## A survey of crystals that contain tungsten for a target Drude plasma energy

Which of 11 crystals that contain tungsten attains a Drude plasma energy of 5.0 eV, within a tolerance of 0.2 eV? Candidates are calculated in turn, at the r2SCAN level in the unnamed plane-wave code.

Earlier calculations give the Fermi velocity of each candidate, as listed in the table below.

\begin{tabular}{lrr}
\hline
candidate & structure & mean Fermi velocity (×10⁵ m/s) \\
\hline
TaW2 & CdI2 type & 7.39 \\
WSiC & I4mm & 5.02 \\
TaNbW2 & F-43m & 6.90 \\
W2Mo & P-3m1 & 8.36 \\
TaWSiC & P3m1 & 3.36 \\
VWSiC & Pmm2 & 2.87 \\
IrRuWMo & Pmmm & 6.29 \\
TiTaRuW & F-43m & 4.75 \\
HfWSi & I4mm & 4.48 \\
CuIrW2 & Pmm2 & 4.24 \\
W2SiC & P-6m2 & 5.15 \\
\hline
\end{tabular}

Earlier results for crystals that contain tungsten show that those with a higher Fermi velocity mostly have a higher Drude plasma energy, and this guides the choice of candidate. First in line is TaNbW2, with a calculated Drude plasma energy of 7.9 eV. The next candidate, CuIrW2, has a lower Fermi velocity, namely 4.24 ×10⁵ m/s, since the last result was too high. Its value is 5.0 eV. This is the crystal that was sought, and the search ends after two runs.